Finding the biaxial strain in the (001) plane that gives Mo (bcc) the mean nearest-neighbour distance I want

Which biaxial strain in the (001) plane brings the mean nearest-neighbour distance of Mo (bcc) to 2.760 Å, within 0.002 Å, can be answered with rSCAN calculations in VASP 6.6.1, and that is what was done here. Runs are only possible at 0, +0.8, +1.6 and +2.4 %, so the answer has to come from one of those settings.

A first calculation at 0 % comes out at 2.728 Å. The value so far is too low, and since stretching a crystal usually moves its atoms apart, the next setting to try is +0.8 %, which gives 2.738 Å. Drawing a straight line through the two most recent points puts the target near +2.56 %, so the next run is at +2.4 %, the closest setting available, and it yields 2.759 Å. So +2.4 % is the answer, giving 2.759 Å, and the search needed three runs.

The table below lists every run from the steps above, in the order they were carried out.

\begin{tabular}{lr}
\hline
strain (\%) & mean nearest-neighbour distance (Å) \\
\hline
0 & 2.728 \\
0.8 & 2.738 \\
2.4 & 2.759 \\
\hline
\end{tabular}